### Finding the thickness of a film with (110) faces that gives LiCl (rock salt) the wanted electron affinity

This entry tracks the search for the thickness of a film with (110) faces that brings the electron affinity of LiCl (rock salt) to 1.65 eV, within 0.01 eV, using PBE calculations in VASP. Keep in mind that results exist only at 3.6, 9.1, 14.6 and 20 Å.

We start at 20 Å, which gives 1.58 eV.

At the end of the range, the first run gave a value that is too low. That leaves settings on one side only. Next is 9.1 Å, which gives 1.65 eV.

That is within the tolerance, so the search stops here.